The search concerns 10 crystals of space group Cmc2_1 that contain oxygen. The aim is to find one with an effective hole mass of 0.57 mₑ ± 0.08 mₑ, calculating the candidates one at a time with r2SCAN in VASP.

The band gap of each candidate is known from earlier calculations and is listed below.

| candidate | band gap (eV) |
|---|---|
| MgCd3O4 | 0.863 |
| Zn2CdO3 | 0.662 |
| NbBiO4 | 2.744 |
| Li2SnO3 | 2.707 |
| ZnCd2O3 | 0.336 |
| MgZnCdO3 | 1.446 |
| BaSnPbO4 | 3.317 |
| Si2N2O | 5.632 |
| La2Ti2O7 | 3.299 |
| MgZn3O4 | 1.834 |

Earlier results for crystals of space group Cmc2_1 that contain oxygen show that those with a larger band gap mostly have a larger effective hole mass. This guides the choice.

For the first candidate, La2Ti2O7, the calculated effective hole mass is 3.80 mₑ. This is too high, so a crystal with a smaller band gap is next: ZnCd2O3, with 0.336 eV. It gives 0.23 mₑ. A straight line through the last two results puts the target at a band gap of about 0.618 eV. Of the remaining candidates, Zn2CdO3 is nearest, with 0.662 eV. It gives 0.39 mₑ. The last two results, taken on a straight line, point to a band gap near 1.029 eV. The next candidate is therefore MgCd3O4, at 0.863 eV, which gives 0.61 mₑ. The target was 0.57 mₑ. This crystal meets it within the tolerance, so the search stops here.